At what thickness of a film with (110) faces does the density of states near the Fermi level of MoSiGe (I4mm) come to 0.709 states/eV per atom, within 0.010 states/eV per atom? This is answered by calculations with PBEsol, carried out in VASP 6.6.1. Calculations exist at 4.6, 6.9, 9.2 and 11.5 Å. Settings in between were not run.

The search starts at 4.6 Å, where the result is 0.738 states/eV per atom.

The search started at one end of the available settings. That first value is too high, so the remaining candidates all lie on one side, and 6.9 Å comes next. Its result is 0.710 states/eV per atom. Since this falls within the tolerance, the search is complete.